Goal: find the strain along [0001] under uniaxial stress that gives GaInCu2O4 (P-6m2) a band gap of 0.308 eV, to within 0.007 eV. Method: BLYP+D3(BJ) in SIESTA 5.4.2. Only -0.75, 0, +0.75 and +1.5 % can be used as settings.

Starting at 0 % gives 0.329 eV. The value is too high. We do not yet know the direction, so we try +0.75 %. This gives 0.292 eV. We stop here with no setting found. The results for 0 % and +0.75 % lie on either side of 0.308 eV, and no setting lies between them. Both miss the tolerance. The closest result is 0.292 eV, from +0.75 %. The target would be reached at about +0.43 % on a straight line.